### Searching films with (100) faces for the desired ionisation energy

Among 9 films with (100) faces, the one with an ionisation energy of 5.36 eV, within 0.10 eV, was sought by calculating one candidate after another with PBE in VASP.

The following table gathers the band gap of the candidates, taken from earlier calculations.

```
candidate       crystal structure    film  band gap (eV)
SrZrO3(100)                  Pnma  11.8 Å            3.6
In5Sb4As(100)               I-4m2   7.0 Å            0.3
AlGa2SbP2(100)              I-4m2   8.1 Å            0.7
MgF2(100)                  rutile   4.7 Å            6.4
Li2SO4(100)                P2_1/c   8.1 Å            5.8
AlB2N3(100)                  Imm2   5.5 Å            2.7
Sr2HfSnO6(100)               I4/m  11.5 Å            2.6
Pb5SeS4(100)                 C2/m  12.3 Å            1.0
SrCaH4(100)                Pmn2_1   5.6 Å            3.2
```

Among films with (100) faces, a larger band gap has mostly gone along with a higher ionisation energy in earlier results, which served as a guide in this search. Starting with MgF2(100), the calculation yields 9.43 eV. To bring the value down, the search moves to a smaller band gap and takes Pb5SeS4(100) (1.0 eV), which gives 4.78 eV. Since the result lies below the target, the next candidate has a larger band gap. It is Sr2HfSnO6(100), at 2.6 eV, and it gives 5.99 eV. No untried candidate lies in the range where the search now points. The results so far, read together with the guiding rule, indicate a band gap between 1.0 eV and 2.6 eV for the wanted crystal, and every candidate not yet computed lies outside it. The search therefore concludes here, with Pb5SeS4(100) at 4.78 eV as the closest result.